The aim is a pressure of -3.0 GPa for ZnS (zinc blende), within 0.3 GPa, by changing the volume per atom. Each setting was calculated with r2SCAN50, using VASP. One thing to be aware of is that the setting cannot be varied freely. Runs are possible at 19.785, 20.121, 20.516 and 20.91 Å³ and at no other values.

Starting at 20.516 Å³, the value is -3.6 GPa.

The current result is too low, and a smaller volume means a higher pressure. Putting those two together, the next setting to try was 19.785 Å³. It gave -0.8 GPa.

Now the target is caught between 19.785 Å³ and 20.516 Å³, so 20.121 Å³ comes next. It gives -2.2 GPa.

No setting hits the target. The results for 20.121 Å³ and 20.516 Å³, which are neighbours in the range, bracket -3.0 GPa, but neither is within the tolerance. The closer of the two is 20.516 Å³, at -3.6 GPa. A straight line between them reaches -3.0 GPa at about 20.35 Å³.